We have 14 crystals that contain chromium. We want one with a longitudinal speed of sound of 6.279 km/s, give or take 0.100 km/s. Each candidate is calculated separately with PET-OMat-S in UPET 0.3.1.

For each candidate, the mean nearest-neighbour distance has been calculated before. These values are collected below.

\begin{tabular}{lr}
\hline
candidate & mean nearest-neighbour distance (Å) \\
\hline
Cr2CdSe4 (spinel) & 2.571 \\
Cr12CdHgGe2 (Fm-3) & 2.220 \\
NbVCrN3 (P-62c) & 1.944 \\
Hf4NbCrN6 (P-3m1) & 2.204 \\
Sr2CrFeSe6 (Fm-3m) & 2.671 \\
Zr2HfCrN4 (C2/m) & 2.192 \\
LaCrSO2 (P4/mmm) & 2.252 \\
CrFeCN (P3m1) & 1.899 \\
Cr5Fe (Cmmm) & 2.450 \\
LiCrS2 (C2/m) & 2.467 \\
Hf5TiCr2N8 (I4/mmm) & 2.163 \\
Cr2Cu2AsP (P4mm) & 2.379 \\
CrAlFe2 (Heusler) & 2.451 \\
CrCdTeSe (R3m) & 2.641 \\
\hline
\end{tabular}

Earlier work on crystals that contain chromium gives us a hint. If the mean nearest-neighbour distance is larger, the longitudinal speed of sound is mostly lower. We follow this hint when choosing.

We start with Sr2CrFeSe6. The calculation gives 3.103 km/s. The value lies below the target. The next candidate should have a smaller mean nearest-neighbour distance. Hf5TiCr2N8 has 2.163 Å, and it gives 6.219 km/s. This crystal is the one we wanted. The search ends after two runs.